The aim was to identify, among 11 crystals that contain yttrium, a crystal whose elastic constant C11 is 117.7 GPa to within 10.0 GPa, with each candidate calculated in turn by PET-OMat-S in UPET. The following table collects the formation energies of the candidates, which are known from earlier calculations.

```json
[
  {"candidate": "Y2MgSnS6", "structure": "P-6m2", "formation energy (eV/atom)": -1.28},
  {"candidate": "YGaN2", "structure": "R3m", "formation energy (eV/atom)": -0.83},
  {"candidate": "YCd2Si2", "structure": "P-3m1", "formation energy (eV/atom)": -0.18},
  {"candidate": "Y3ScRh4", "structure": "Im-3m", "formation energy (eV/atom)": -0.85},
  {"candidate": "YMg3Si2", "structure": "P6/mmm", "formation energy (eV/atom)": -0.12},
  {"candidate": "YSc7N8", "structure": "P4/mmm", "formation energy (eV/atom)": -1.92},
  {"candidate": "YSc2In2N5", "structure": "R3m", "formation energy (eV/atom)": -1.01},
  {"candidate": "Y6ScInN8", "structure": "R-3m", "formation energy (eV/atom)": -1.54},
  {"candidate": "Y4MnFe3Si4", "structure": "P-4m2", "formation energy (eV/atom)": -0.63},
  {"candidate": "YAlN2", "structure": "R-3m", "formation energy (eV/atom)": -1.30},
  {"candidate": "GdYP2", "structure": "R-3m", "formation energy (eV/atom)": -1.64}
]
```

Since earlier results for crystals that contain yttrium show that a higher formation energy mostly goes with a lower elastic constant C11, the candidates are chosen with this in mind.

For the first candidate, YMg3Si2, the calculation gives 89.0 GPa. As the result is too low, YCd2Si2 was taken next because of its lower formation energy, -0.18 eV/atom, and it gives 121.1 GPa. With this result, the search has found the crystal it was looking for, after two runs.